Calculations with PBEsol in VASP locate the share of B replaced by Ga that brings the bulk modulus of BP (zinc blende) to 101.8 GPa, within 4.0 GPa. Results are available solely for 0, 25, 50, 75 and 100 %.

Run one, at 100 %, gives 84.8 GPa. The next run uses 75 % and gives 99.5 GPa. It lies on the only remaining side, because the first run, at an extreme setting, was too low. This is within the tolerance of the target, and the search ends.